Mean nearest-neighbour distance of GaN (wurtzite) as a function of biaxial strain in the (11-20) plane

We look for the biaxial strain in the (11-20) plane that gives GaN (wurtzite) a mean nearest-neighbour distance of 1.9739 Å, to within 0.0020 Å. Each run is a PBEsol calculation in CP2K. Each run must use one of the listed settings. These are -3, -1.5, 0, +1.5 and +3 %.

At 0 %, the first run gives 1.9554 Å. Our value is too low. Because stretching a crystal usually moves its atoms apart, the search moves toward +3 %. That run gives 1.9743 Å. Close enough. The target of 1.9739 Å is reached, and the search ends after two runs. For exactly 1.9739 Å, interpolation between runs gives about +2.94 %.